### Searching crystals of space group P3m1 for a wanted band gap

Among 14 crystals of space group P3m1, we look for one whose band gap comes to 0.472 eV, with a tolerance of 0.050 eV. We compute the band gap candidate by candidate, using AM05 in SIESTA. Before these calculations, we relax the crystal structures with PBEsol. Before the search, we collect the known mean atomic mass of every candidate in a table.

| candidate | mean atomic mass (u) |
|---|---|
| Mg3Zn2HgO6 | 41.69 |
| AlGa3In2P6 | 54.30 |
| Y2GaN3 | 48.26 |
| AlGa3In2Sb6 | 99.70 |
| AlGa3In2N6 | 45.82 |
| In2AsN | 79.64 |
| GaIn2Sb3 | 110.77 |
| InCuAgAu | 120.80 |
| Mg8Hg4Te7Se4S | 93.25 |
| AlGa3In2As6 | 76.28 |
| Mg4TeSe2S | 51.85 |
| ScBiO3 | 60.39 |
| Ga6Sb5As | 91.84 |
| Cd2Hg2Te3Se | 135.97 |

Among crystals of space group P3m1, a higher mean atomic mass mostly goes with a smaller band gap, according to earlier results. This guides which candidate I pick next.

1. We begin the search with Ga6Sb5As. Its band gap comes out as 0.000 eV.
2. The value falls short of the target. We therefore try ScBiO3, which has a lower mean atomic mass of 60.39 u, and obtain 1.348 eV.
3. Drawing a straight line through the last two points, we find the target at a mean atomic mass of roughly 80.83 u. We choose In2AsN, whose mean atomic mass of 79.64 u lies closest, and obtain 0.000 eV.
4. A linear estimate from the last two results points to a mean atomic mass of about 72.90 u. AlGa3In2As6 comes closest among those left, with 76.28 u, and gives 0.151 eV.

For the target of 0.472 eV, the rule and the results so far narrow the mean atomic mass to the range between 60.39 u and 76.28 u. None of the remaining candidates lies in that range, so the search finds no crystal. AlGa3In2As6's value of 0.151 eV is the closest I obtain.